## GaN (zinc blende): adjusting the share of Ga replaced by Al to reach a given volume per atom

The task is to find the share of Ga replaced by Al at which GaN (zinc blende) has a volume per atom of 11.05 Å³, to within 0.06 Å³, using calculations with PBE in VASP. You are limited to the settings 0, 25, 50, 75 and 100 %, and no runs can be made at values in between.

As a starting point we take 25 %, and the result is 11.48 Å³. This is too high, and from a single run we cannot tell which way to go, so we make a second run at 50 %. It gives 11.20 Å³. A straight line through the last two runs reaches the target at about 63 %. The nearest available setting is 75 %, and it gives 10.92 Å³. Although the target of 11.05 Å³ lies between the results for 50 % and 75 %, which are neighbours among the available settings, neither result is close enough to count. The best we can report is 75 %, giving 10.92 Å³. Interpolating linearly between the two results suggests that the target would be reached at about 63 %.